It is to be found which of 13 crystals that contain selenium reaches a density of 4.8 g/cm³ to within 0.1 g/cm³. For this, PBEsol calculations in VASP are run on one candidate at a time.

For all candidates, the mean atomic mass is known in advance. The values are given in the following table.

```
candidate          mean atomic mass (u)
ZrTiSe4 (P2/m)                     75.8
TiSe2 (CdI2 type)                  68.6
TiSe (NiAs type)                   63.4
ZrSeS (P3m1)                       67.4
CaSe (CsCl type)                   59.5
InSe (C2/m)                        96.9
Cd3Se (I4/mmm)                    104.1
InSbSe4 (C2)                       92.1
In5AgSe8 (P-42m)                   93.8
LuSe (rock salt)                  127.0
SnSe2 (fluorite)                   92.2
As2Se (I4_1/amd)                   76.3
SnSe (wurtzite)                    98.8
```

Among crystals that contain selenium, a higher mean atomic mass has mostly been found together with a higher density in earlier results. The choice of the next candidate is guided by this.

1. A first calculation was made for ZrTiSe4, giving 5.5 g/cm³.
2. The last result lies above the target, which points to a crystal with a lower mean atomic mass. ZrSeS, at 67.4 u, produces 4.7 g/cm³.

The target of 4.8 g/cm³ is met by ZrSeS, with 4.7 g/cm³, after two runs in all.